Which pressure gives MgTe (wurtzite) a minimum direct gap of 3.008 eV, within 0.030 eV? Each run is a PBE calculation in the unnamed code. Only the settings 0, 1.5, 3 and 6 GPa are open for runs.

The first run, at 3 GPa, gives 2.718 eV. Below target. To find the direction, a second run at 0 GPa: 2.371 eV. Drawing a straight line through the last two results gives about 5.5 GPa. 6 GPa is the nearest setting and yields 2.998 eV. That lies close enough to the target of 3.008 eV, and the search stops here after three runs.